## Searching crystals that contain nitrogen for a target density

We seek a crystal among 14 crystals that contain nitrogen with a density of 6.274 g/cm³, within 0.300 g/cm³. The density is computed for one candidate at a time. The calculations use LDA in Quantum ESPRESSO.

We already know the mean atomic mass of every candidate. The table lists these values.

```
candidate  structure  mean atomic mass (u)
V6PN2          P-31c                 40.52
TiAl3N4        P-43m                 23.11
ScGaN2            Cm                 35.67
TiMoN2         P-3m1                 42.96
ZrHfMoN3        P3m1                 67.95
ZrHfAlN3        P3m1                 56.45
YN         rock salt                 51.46
ZrTiN2          R-3m                 41.78
Hf4CN3         Pm-3m                 96.00
La3InN         Pm-3m                109.11
Li2SiN2       I4/mmm                 14.00
HfCdN2      I4_1/amd                 79.73
ZrHf2N2          R3m                 95.24
AlB2N3        Cmc2_1                 15.10
```

For crystals that contain nitrogen, mean atomic masses and densities mostly rise together in earlier results. So a higher mean atomic mass points to a higher density. The choice follows this rule.

The first calculation is for ZrHfAlN3. It yields 9.058 g/cm³.

The result lies above the target. So we move to a lower mean atomic mass. ScGaN2, with 35.67 u, gives 4.927 g/cm³.

A linear estimate asks for a mean atomic mass of about 42.45 u. Of the remaining crystals, TiMoN2 is nearest, with 42.96 u. This gives 7.578 g/cm³.

A straight line through the last two results puts the target at a mean atomic mass of about 39.37 u. Among those left, V6PN2 comes nearest, at 40.52 u. It gives 6.015 g/cm³.

This crystal meets the target of 6.274 g/cm³. The search stops here.